## Finding the pressure at which FeSi (P2_13) has the desired change in volume per atom

This search concerns FeSi (P2_13): which pressure brings its change in volume per atom to -4.7 %, within 0.2 %? Each run is a calculation with PBE in VASP. Runs can be carried out at the following settings only: 4, 8, 12 and 16 GPa.

A first run is made at 4 GPa. It gives -1.7 %. Since the first run was made at an extreme setting and returned a value that was too high, the search can continue in one direction only. The next run used 12 GPa and gave -4.7 %. The target is -4.7 %, and this result falls within the tolerance. The search ends after two runs.